**Volume per atom of Na (bcc) as a function of pressure**

At which pressure does the volume per atom of Na (bcc) reach 25.636 Å³, to within 0.800 Å³? Calculations with r2SCAN in the unnamed code answer this. Runs are possible only at 0, 2, 4 and 8 GPa.

At 0 GPa, the first calculation gives 37.653 Å³. The value so far is too high. Since pressure lowers the volume per atom, the next setting is 4 GPa, on the side this points to. It gives 27.870 Å³. Still short of the target, so the search continues in the same direction to 8 GPa, giving 23.916 Å³. No available setting reaches 25.636 Å³ within the tolerance. The target sits between the neighbouring settings 4 GPa and 8 GPa, and a straight line between their results meets it at about 6.3 GPa. The nearer of the two is 8 GPa, which gives 23.916 Å³.